To find the pressure that brings the volume per atom of NiPtSi (P6_3/mmc) to 12.404 Å³ (tolerance 0.020 Å³), we ran a series of PBEsol calculations in VASP 6.6.1. Within this study, runs can be made at 0, 2.5, 5, 7.5 and 10 GPa and at no other setting.

We started at 10 GPa, which gives 11.935 Å³. At this stage the result was too low. It is known that pressure lowers the volume per atom, so 7.5 GPa was chosen next, giving 12.040 Å³. Linear estimation from the last two results places the target near -1.2 GPa, so we ran 0 GPa, which yields 12.395 Å³. No further settings were tried, as this value falls within the tolerance. The search thus required three runs.